This search looked for the share of Al replaced by Ag that brought the longitudinal speed of sound of Al (fcc) to 4.0 km/s, within 0.1 km/s, using EAM calculations in LAMMPS. The calculations could be set up only at the following settings: 0, 25, 50, 75 and 100 %.

The first calculation was done at 50 % and gave 4.7 km/s. The value exceeded the target, and one run alone gave no direction. A run at 100 % followed and gave 3.7 km/s.

From the last two runs, a linear estimate placed the target near 85 %. The closest setting that could be used was 75 %, where the value was 4.0 km/s. That value was close enough to 4.0 km/s, and the search stopped there, having taken three runs.